For MgO (rock salt), we search for the biaxial strain in the (110) plane at which the lattice thermal conductivity at 300 K equals 48.9 W/(m K) within 1.0 W/(m K). All runs use PBEsol in VASP. Runs are possible at -1, 0, +1 and +2 %, and at no other setting.

The search begins at 0 %, which gives 56.8 W/(m K). Since the value is too high and the direction unknown, we add a run at +2 %. It returns 40.5 W/(m K). The linear estimate from the last two runs points to about +1.0 %. We run at +1 %, the closest available setting, and obtain 48.3 W/(m K). With this run the target 48.9 W/(m K) is met within the tolerance. The search is complete after three runs.